InCuO2 (R-3m): tuning the minimum direct gap through the biaxial strain in the (11-20) plane

The target is a minimum direct gap of 0.556 eV for InCuO2 (R-3m), with a tolerance of 0.009 eV. The setting to be varied is the biaxial strain in the (11-20) plane. All runs use PBEsol+D3 in SIESTA 5.4.2. The choice of setting is limited. A run can be made at -1.6, -0.8, 0 and +0.8 % only.

The first setting is -0.8 %. It gives 0.678 eV. So far the value is too high. To learn which way to go, we calculate at 0 % as well. This gives 0.622 eV.

The last two runs define a straight line. It meets the target at roughly +0.94 %. The closest setting available is +0.8 %, with a result of 0.554 eV. This lies within the tolerance of the target, so the search ends.